# Data on MnGaNi2 (I4/mmm): density versus strain along [100] under uniaxial stress

The aim here is to find the strain along [100] under uniaxial stress at which the density of MnGaNi2 (I4/mmm) reaches 8.706 g/cm³ within 0.005 g/cm³, using PBEsol calculations in the unnamed code. Runs are available at -3, -1.5, 0, +1.5 and +3 % and at no other settings, which means the setting in question can only be one of these.

The initial run is made at 0 % and gives 8.667 g/cm³. It is known that stretching a crystal usually lowers its density. With the current value too low, this pointed the search toward −3 %, and the run there gave 8.722 g/cm³.

From a straight line through the last two runs, the target should be reached at about −2.1 %. The next run is therefore made at −1.5 %, the nearest setting available, and gives 8.697 g/cm³. The settings −3 % and −1.5 % sit next to each other and their results enclose 8.706 g/cm³, but both fall outside the tolerance. Of the two, −1.5 % comes closest, at 8.697 g/cm³. A straight line drawn between the results meets the target at roughly −2.0 %.